In this exercise we look among 11 crystals of space group R-3m for one with a basal-plane lattice thermal conductivity at 300 K of 12.25 W/(m K), within 0.60 W/(m K). The basal-plane lattice thermal conductivity at 300 K is calculated for one candidate at a time with PET-OMat-S in UPET.

Before starting, we gather the Debye temperature of each candidate from earlier calculations in the following table.

| candidate | elastic Debye temperature (K) |
|---|---|
| Y2ScInN4 | 554.47 |
| InAlN2 | 635.19 |
| RbBiSe2 | 184.86 |
| Y2ScAlN4 | 623.94 |
| ScAl2GaN4 | 852.75 |
| Ca2PBr | 293.10 |
| ScAlN2 | 891.44 |
| LiScS2 | 452.47 |
| AlCuO2 | 592.41 |
| Ba2PBr | 183.70 |
| Mg2ZnCdO4 | 535.96 |

For crystals of space group R-3m, earlier results suggest that a higher Debye temperature mostly goes with a higher basal-plane lattice thermal conductivity at 300 K. This trend helps us decide which candidate to try next. As a first candidate we take Ca2PBr, which gives 2.54 W/(m K). Because the value is below the target, we look for a higher Debye temperature and take Y2ScInN4 (554.47 K). Its result is 8.14 W/(m K). Since we are below the target, the next candidate should have a higher Debye temperature. We choose InAlN2, whose Debye temperature is 635.19 K, and get 8.77 W/(m K). Too low. A crystal with a higher Debye temperature should bring us closer, so we try ScAl2GaN4 with 852.75 K, which gives 9.90 W/(m K). That falls short of the target, so we move to ScAlN2, which has a higher Debye temperature of 891.44 K. The calculation gives 17.16 W/(m K). We were looking for a crystal that meets the target of 12.25 W/(m K), and five runs have not produced one. Following the rule that guided the search and taking the results so far into account, such a crystal would need a Debye temperature somewhere between 852.75 K and 891.44 K. None of the candidates still untried lies in that range, so the search closes here, with the 9.90 W/(m K) of ScAl2GaN4 as the closest result.